# Finding the share of Se replaced by S that gives PbSe (single layer) a chosen mean nearest-neighbour distance

Calculations with PET-OMAD-S in UPET are used to find the share of Se replaced by S at which the mean nearest-neighbour distance of PbSe (single layer) comes to 2.79 Å, within 0.01 Å. Runs are possible at 0, 37.5, 50, 75 and 100 %, and not at any setting in between.

At 50 %, the first run yields 2.70 Å. With the result too low and only one point so far, a second run at 100 % is needed. It yields 2.67 Å.

The change went the wrong way. A run at 37.5 %, on the other side, follows and gives 2.71 Å. That step was in the right direction but too small, and the next run is at 0 %. It yields 2.79 Å. This is close enough to the target to fall within the tolerance, and the search finishes with four runs.